Targeting a given volume per atom within crystals of two elements

Among 13 crystals of two elements, a crystal with a volume per atom of 11.32 Å³, within 0.80 Å³, was sought. The volume per atom was calculated for one candidate at a time with SVWN5 in VASP. Known values of the mean atomic mass for the candidates are as follows.

```
candidate,structure,mean atomic mass (u)
TiO2,I4_1/amd,26.6
PbTe,rock salt,167.4
EuS,rock salt,92.0
PbSe,rock salt,143.1
CdS,zinc blende,72.2
ZnS,zinc blende,48.7
PtSe2,CdI2 type,117.7
ZnS,P6_3mc,48.7
PbO,P4/nmm,111.6
SnSe,Pnma,98.8
SnTe,rock salt,123.2
BAs,zinc blende,42.9
HfO2,Pca2_1,70.2
```

Among crystals of two elements, a higher mean atomic mass has mostly gone with a larger volume per atom in earlier results, and the selection was made accordingly. For PbO, the first candidate, the calculated volume per atom is 19.14 Å³. Since the value exceeds the target, HfO2 was taken next because of its lower mean atomic mass of 70.2 u. The result is 10.60 Å³. This crystal meets the criterion, and the search stops here.